Target: a strain normal to the plane of -1.2 % for Ba2LaTaO6 (R-3), within 0.3 %. The biaxial strain in the (10-10) plane is varied, and each run is calculated with r2SCAN in the unnamed plane-wave code. Calculations are available only at -2.4, -1.2, +1.2 and +2.4 %.

At +2.4 %, the first run yields -3.0 %. The result so far is too low. The search continues on the side indicated by the fact that a crystal that is stretched in a plane usually gets thinner across it, with -1.2 % giving 1.3 %.

A straight line through the last two runs reaches the target at about +0.9 %. The nearest available setting, +1.2 %, gives -1.4 %. This satisfies the target within tolerance, and the search ends.

The runs, listed in the order in which they were made:

| strain (%) | normal strain (%) |
|---|---|
| 2.4 | -3.0 |
| -1.2 | 1.3 |
| 1.2 | -1.4 |